Finding the share of Mo replaced by Re at which Mo2SbS2 (P2_1/m) reaches a target longitudinal speed of sound

The goal is a longitudinal speed of sound of 4.031 km/s for Mo2SbS2 (P2_1/m), within 0.080 km/s, by adjusting the share of Mo replaced by Re. The runs below were done with MACE-MPA-0 in MACE 0.3.16. Runs can be set up at 25, 50, 75 and 100 %, but not at any setting other than these.

A first run at 75 % comes out at 3.813 km/s.

The result falls short of the target, but one point gives no direction. A run at 50 % gives 4.213 km/s. Between the neighbouring settings 50 % and 75 % the result passes through 4.031 km/s, but neither run lands within tolerance, so no setting qualifies. The nearest is 50 %, giving 4.213 km/s. A linear estimate between the two places the target near 61 %.